Which of 10 crystals of space group R3m has a band gap of 0.788 eV, within 0.040 eV? We calculated the band gap for one candidate at a time with AM05 in SIESTA 5.4.2. Before the calculations, the structures were relaxed using rev-vdW-DF2. Each candidate's mean atomic mass, already known, is given below.

```
candidate,mean atomic mass (u)
PbSnS2,97.5
Ge2Bi2Te5,133.5
WS2,82.7
Sc2Ge2Te5,97.0
GeSb2Te3S,104.4
CdSnS2,73.8
Ga2Ge2Te5,102.5
HgSnS2,95.9
GeSb2Se4,90.3
ZnSnS2,62.1
```

For crystals of space group R3m, earlier results show that a higher mean atomic mass mostly goes with a smaller band gap. The choice of candidate follows this. First up is Ga2Ge2Te5: its band gap comes out at 0.000 eV. Since the value falls short, we chose ZnSnS2, with a lower mean atomic mass of 62.1 u, and obtained 0.905 eV. The last two results, taken on a straight line, point to a mean atomic mass near 67.3 u. Next is CdSnS2, closest at 73.8 u. It gives 0.824 eV. This crystal matches the target of 0.788 eV, and the search stops.